I searched for the share of Pt replaced by Pd at which the density of Pt8Si7Ge (Pm) comes to 12.332 g/cm³, with a tolerance of 0.200 g/cm³, running PET-MAD-S 1.6 in UPET 0.3.1. For this I'm restricted to runs at 0, 12.5, 62.5, 75 and 100 %.

At 75 % the first calculation gives 8.989 g/cm³. That falls short of the target. With only one run the direction is unknown, so I checked 12.5 %, which gives 11.846 g/cm³. Linearly, the last two runs point to about 2 %. I used 0 %, the nearest available setting, which comes out at 12.401 g/cm³. That meets the target within the tolerance, after three runs.